We require a crystal, from 12 crystals that contain nitrogen, whose density of states near the Fermi level is 0.23 states/eV per atom (tolerance 0.05 states/eV per atom). Each candidate is calculated in turn with VASP 6.6.1 at the r2SCAN+D4 level.

For guidance, the mean atomic mass of each candidate, already known, is tabulated below.

| candidate | mean atomic mass (u) |
|---|---|
| In3Sb2N (Immm) | 100.3 |
| AlGa4Sb3N2 (R3m) | 69.9 |
| AlB2PN2 (P3m1) | 17.9 |
| CsSeN (Amm2) | 75.3 |
| AlGa4As3N2 (R3m) | 55.9 |
| Al4As3N (Amm2) | 43.3 |
| TmN (rock salt) | 91.5 |
| CsNO (Amm2) | 54.3 |
| Al4SbN3 (Cm) | 34.0 |
| Al4AsN3 (Cm) | 28.1 |
| GaB2PN2 (P3m1) | 25.1 |
| InN (WC type) | 64.4 |

For crystals that contain nitrogen, previous results indicate that the density of states near the Fermi level is mostly higher where the mean atomic mass is higher. The choice of the next candidate follows this trend. We began with CsNO, which gives 1.38 states/eV per atom. Being too high, this points towards a lower mean atomic mass. The candidate AlB2PN2, with a mean atomic mass of 17.9 u, gives 0.12 states/eV per atom. The straight line through the two latest results meets the target at a mean atomic mass of about 21.1 u. Among the remaining crystals GaB2PN2, with 25.1 u, is closest, and its result is 0.12 states/eV per atom. This is below the target, so a crystal with a higher mean atomic mass was chosen next: Al4AsN3, whose mean atomic mass is 28.1 u. It gives 0.02 states/eV per atom. The result for Al4AsN3 does not follow the trend with mean atomic mass, so the mean atomic mass is clearly not all that counts. Next comes Al4SbN3, chosen for its higher mean atomic mass of 34.0 u because the last result was too low, and it yields 0.23 states/eV per atom. This crystal meets the requirement, and no further candidates need checking.